Which pressure brings the lattice parameter a of Al2GaN3 (P4/nmm) to a set value?

Which pressure gives Al2GaN3 (P4/nmm) a lattice parameter a of 2.8353 Å, to within 0.0030 Å? Runs with r2SCAN in VASP settle the question. You can run the calculation only at 0, 5, 10 and 20 GPa.

The first run, at 0 GPa, gives 2.8982 Å. So far the result is too high. We know that pressure usually shortens the lattice parameters. This tells us which side to search, and the next run uses 5 GPa, which gives 2.8812 Å.

A straight line through the last two runs reaches the target at about 18.5 GPa. The nearest available setting is 20 GPa, which gives 2.8369 Å. That meets the target within the tolerance. The search ends here, after three runs.

The following table gathers the runs described above, in the order in which they ran.

| pressure (GPa) | a (Å) |
|---|---|
| 0 | 2.8982 |
| 5 | 2.8812 |
| 20 | 2.8369 |